Among 10 crystals of four elements, which one has an effective hole mass of 0.32 mₑ to within 0.08 mₑ? We calculate the effective hole mass with rev-vdW-DF2 in VASP 6.6.1, taking one candidate at a time.

Earlier calculations provide the band gap of every candidate. These values are collected in the following table.

```
candidate	structure	band gap (eV)
ZrHfMo4O16	C2/m	3.0
ScAlBN3	P3m1	0.9
WMoTeSe3	C2/m	0.7
K2CdCl2F2	P4/mmm	3.2
Cr3InCl4O4	Fmm2	0.9
HfSnSeS3	P3m1	0.4
AlB3SbN3	Imm2	0.7
GaB3P2N2	Cm	0.5
SnPbSeS	Amm2	0.7
ScGeBiTe4	R3m	0.7
```

To guide the choice, we rely on earlier results for crystals of four elements: in these, a larger band gap is mostly found together with a larger effective hole mass.

For K2CdCl2F2, the first candidate, the calculation yields 1.16 mₑ.

This is too high, so the next candidate should have a smaller band gap. We take ScAlBN3, with a band gap of 0.9 eV, and obtain 2.80 mₑ.

For ScAlBN3 the value has moved the wrong way, although the band gap suggested otherwise. This is a reminder that the band gap is only a rough guide, and the search continues. To bring the value down, the next candidate is HfSnSeS3, with a smaller band gap, namely 0.4 eV. Its result is 0.31 mₑ.

The result agrees with the target within the tolerance, so the search ends with this crystal.